Question: which biaxial strain in the (0001) plane gives Sb2Te2Se (R-3m) a density of 6.351 g/cm³, to within 0.004 g/cm³? Runs with MACE at the MACE-MPA-0+D3(BJ) level settle it. We can run at 0, +1, +2 and +3 % and at no other setting.

First result: 6.433 g/cm³, at 0 %. With the value too high and given that stretching a crystal usually lowers its density, the search continues at +1 %: 6.401 g/cm³. From a straight line through the last two runs, the estimate is +2.6 %. The run at +3 %, nearest to it, gives 6.349 g/cm³. That matches 6.351 g/cm³ within tolerance, so the search stops here, after three runs.